I had 12 crystals that contain scandium and wanted one with a Young's modulus of 74.6 GPa, give or take 10.0 GPa. Using PET-OMAD-S in UPET, I calculated the Young's modulus for one candidate after another.

I started from earlier calculations, which provide the mean nearest-neighbour distance of every candidate, as listed below.

\begin{tabular}{lrr}
\hline
candidate & structure & mean nearest-neighbour distance (Å) \\
\hline
ScTaO4 & C2/c & 1.9423 \\
ScTaB2 & Pmn2\_1 & 2.1225 \\
YScGaAu & P-43m & 2.9470 \\
Sc8AlInN10 & R-3m & 2.2143 \\
Sc10GaInN12 & C2/m & 2.2064 \\
Li4Sc2TaNbS8 & C2/m & 2.5116 \\
ScVSiGe & Pm & 2.5103 \\
ScNbTe2 & P-3m1 & 2.8347 \\
YSc2In3N6 & P3m1 & 2.2955 \\
Sc2TiB6 & R-3m & 1.9927 \\
ScTaC2 & Imma & 2.2221 \\
ScBN2 & P4/mmm & 2.0876 \\
\hline
\end{tabular}

Earlier results for crystals that contain scandium show that those with a larger mean nearest-neighbour distance mostly have a lower Young's modulus, and I used this to guide my choice.

I started with ScTaO4, which gives 170.8 GPa.

Since the value is too high, I chose Sc10GaInN12, with a mean nearest-neighbour distance of 2.2064 Å, which is larger. The result is 334.1 GPa.

With Sc10GaInN12, the value went the wrong way despite the rule of thumb. Clearly the mean nearest-neighbour distance is not the whole story, and the search continues. Since the value is too high, I chose ScNbTe2, with a mean nearest-neighbour distance of 2.8347 Å, which is larger. The result is 142.6 GPa.

The value is too high, so the next candidate has a larger mean nearest-neighbour distance: YScGaAu, at 2.9470 Å, giving 74.7 GPa.

With this, the search is over: this crystal is the one I was after.